# Screening crystals of three elements by volume per atom

The question was which of 11 crystals of three elements has a volume per atom of 15.35 Å³, within 0.60 Å³. The volume per atom had to be calculated with r2SCAN in VASP 6.6.1 for one candidate at a time. The mean atomic mass is already known for every candidate and is listed below:

\begin{tabular}{lrr}
\hline
candidate & structure & mean atomic mass (u) \\
\hline
In2AgAu3 & C2/m & 155 \\
LiInS2 & I-42d & 46 \\
LiSbSe2 & I4\_1/amd & 72 \\
NbAlO4 & P2\_1/c & 31 \\
CdHg2Te3 & P3m1 & 149 \\
AlGa2As3 & P3m1 & 65 \\
TaVO5 & Pmm2 & 45 \\
Pt6SiSn2 & P-6 & 160 \\
TlAgSe2 & I-4m2 & 118 \\
KGaSe2 & I-42d & 67 \\
BaSrO4 & Pmmn & 48 \\
\hline
\end{tabular}

Earlier results for crystals of three elements show that those with a higher mean atomic mass mostly have a larger volume per atom. I used this to guide the choice of candidates. For KGaSe2, the first candidate, the result was 28.85 Å³. To bring the value down, the next crystal needed a lower mean atomic mass. I took NbAlO4, with 31 u, and the result was 9.41 Å³. A straight line through the last two results puts the target at a mean atomic mass of about 42 u. Of the candidates left, TaVO5 comes nearest, at 45 u, and it gave 12.96 Å³. The last two results, taken on a straight line, point to a mean atomic mass of about 54 u. With 48 u, BaSrO4 comes nearest of the remaining candidates, and its result was 15.28 Å³. That result identifies the crystal I was looking for, and no further candidates were examined.